# Searching among crystals of three elements for a set value of band gap

This search covers 10 crystals of three elements. The target is a band gap of 3.61 eV, within 0.10 eV. PBEsol+D3(BJ) calculations in GPAW are run for one candidate at a time. The formation energy of each candidate is known from earlier calculations. The values are listed below.

```
candidate     structure  formation energy (eV/atom)
CdSnO2             I4mm                     −1.2411
AlHO2            Pmn2_1                     −2.4053
Ag2AuSb           P-3m1                      0.0938
Ag3IO             Pm-3m                     −0.0943
MgHgS2              R3m                     −0.8763
NaInS2             R-3m                     −1.0570
GaInSb2            P3m1                     −0.0100
LiAlSi     half-Heusler                     −0.2164
Al2SbAs             R3m                     −0.1637
Ga2InSb3           P3m1                     −0.0345
```

For crystals of three elements, earlier results link the formation energy and the band gap. Where the formation energy is higher, the band gap is mostly smaller. This guides the selection.

Candidate one is Ga2InSb3. Its calculated band gap is 0.00 eV. The target is higher than this result. A candidate with a lower formation energy is therefore chosen. CdSnO2, at −1.2411 eV/atom, gives 0.76 eV. The result falls short of the target. So we choose AlHO2, whose formation energy is lower at −2.4053 eV/atom. Its result is 6.11 eV. The search does not find the wanted crystal. Its formation energy is expected between −2.4053 eV/atom and −1.2411 eV/atom, according to the results and the guiding rule. No untried candidate has a formation energy in that interval. The best result so far belongs to AlHO2, with 6.11 eV. This conclusion rests on three runs in total.